This section determines the biaxial strain in the (0001) plane for which SnC (wurtzite) has a minimum direct gap of 0.76 eV, with a tolerance of 0.01 eV. The calculations were done with VASP 6.6.1 at the PBE level. Runs are limited to -0.75, 0, +0.75 and +1.5 %.

The search starts at 0 %, with a result of 0.80 eV. As the value is too high and one run gives no direction, a second calculation is performed at -0.75 %, with the result 0.83 eV. The linear estimate is +1.00 %. The next run is therefore at +0.75 %, and it gives 0.76 eV. This is within the tolerance, and the search ends.